The volume per atom of Mg2SiO4 (spinel) and the pressure that delivers it

Our target is a volume per atom of 9.1 Å³ for Mg2SiO4 (spinel), within 0.1 Å³, and the setting to vary is the pressure. Each run is a revTPSS calculation in VASP. The calculations can only be run at a fixed set of settings, however: 0, 2.5, 5 and 7.5 GPa.

Starting at 0 GPa, we obtain 9.5 Å³.

At this point the value is too high. It is well established that pressure lowers the volume per atom, so 2.5 GPa is the sensible next step. It gives 9.4 Å³.

That moved in the right direction but fell short, so we go further, to 5 GPa, and get 9.3 Å³.

The change was in the right direction, though too small. Pushing on to 7.5 GPa gives 9.1 Å³.

That lies within the tolerance, and no further runs are needed.